### Finding the strain along a shortest lattice vector under uniaxial stress that gives GeSnTeSe (single layer) a wanted band gap

For GeSnTeSe (single layer), we look for the strain along a shortest lattice vector under uniaxial stress that brings the band gap to 1.07 eV, within 0.01 eV. Each setting is calculated with HSE06@PBE, using GPAW. These values rest on structures relaxed earlier with rev-vdW-DF2. Possible runs are restricted to the settings 0, +1, +2 and +3 %.

The first run, at 0 %, gives 0.93 eV. Next run: +1 %, which gives 0.99 eV. It was chosen because the first run used a setting at one end of the range and gave too low a value, so all remaining candidates lie on one side. From the last two results, a straight line meets the target at roughly +2.3 %. The run at +2 %, the closest available, gives 1.07 eV. The result falls within the tolerance. No further runs are needed.